# Worked example: the biaxial strain in the (001) plane at which Si3GeC2 (Cm) reaches a given density

At what biaxial strain in the (001) plane does the density of Si3GeC2 (Cm) reach 3.87 g/cm³, to within 0.01 g/cm³? We answer this with calculations using LDA in CP2K. It should be borne in mind that the computations are limited to -1.5, -0.75, 0, +0.75 and +1.5 %.

Starting at 0 %, the result is 3.90 g/cm³. It is known that stretching a crystal usually lowers its density. With the present result too high, that points us towards +1.5 %, and the calculation there gives 3.83 g/cm³. Drawing a straight line through the two most recent results, we expect the target near +0.64 %. We therefore run at +0.75 %, the closest setting to hand, and obtain 3.87 g/cm³. This lies within the tolerance, so we are finished after three runs.